At what biaxial strain in its plane does the band gap of WMoTe2S2 (single layer) reach 1.26 eV, within 0.02 eV? This is determined by calculations with r2SCAN in GPAW. Runs can be carried out at the following settings only: 0, +1, +2 and +3 %.

At 0 %, the first calculation yields 1.36 eV. Since the first run was made at an extreme setting and returned a value that was too high, the search can continue in one direction only. The next run used +2 % and gave 1.14 eV. Drawing a straight line through the last two results places the target at about +0.9 %. The run is made at +1 %, the nearest setting, and gives 1.25 eV. The result lies within the tolerance of the target value, so the search is complete after three runs.